### Screening crystals that contain niobium by longitudinal speed of sound

Among 8 crystals that contain niobium, we look for one with a longitudinal speed of sound of 2.626 km/s, within 0.060 km/s. We calculate candidates one by one with PBEsol in VASP 6.6.1. Previous calculations supply the volume per atom for all candidates, which the table shows.

| candidate | structure | volume per atom (Å³) |
|---|---|---|
| ScNbPb2O6 | Amm2 | 13.716 |
| Rb2KNb3O9 | P3m1 | 13.207 |
| NbFeBi | half-Heusler | 18.058 |
| NbAu3Te3Se | R3m | 28.870 |
| TaNbIr6 | Fm-3m | 14.646 |
| NbCuO3 | R-3c | 10.908 |
| NbV2W | Heusler | 14.676 |
| TaNbRu6 | P4/mmm | 14.295 |

Earlier results on crystals that contain niobium point to a trend: where the volume per atom is larger, the longitudinal speed of sound is mostly lower. This trend guides the choice. We start with TaNbIr6, whose longitudinal speed of sound comes out at 5.714 km/s. The value is too high. Next comes NbAu3Te3Se, whose volume per atom of 28.870 Å³ is larger, and it gives 2.657 km/s. This crystal meets the requirement, and we end the search.